Calculations with r2SCAN, done in VASP, are used to find the pressure at which the density of MgSi2GeN4 (I-4) comes to 4.18 g/cm³, within a tolerance of 0.02 g/cm³. For reference, the available settings are 0, 4, 8 and 16 GPa, and no others.

A first run is made at 0 GPa. The result is 3.81 g/cm³. The current value is too low. From physics, pressure raises the density, so the search steps to 8 GPa. This gives 3.99 g/cm³. A linear estimate based on the two most recent runs points to about 16.4 GPa. Running at the nearest setting, 16 GPa, gives 4.18 g/cm³. That is close enough to the target of 4.18 g/cm³, and the search stops here.

All runs described so far appear in the following table, in the order they were carried out.

```
pressure (GPa)  density (g/cm³)
0                          3.81
8                          3.99
16                         4.18
```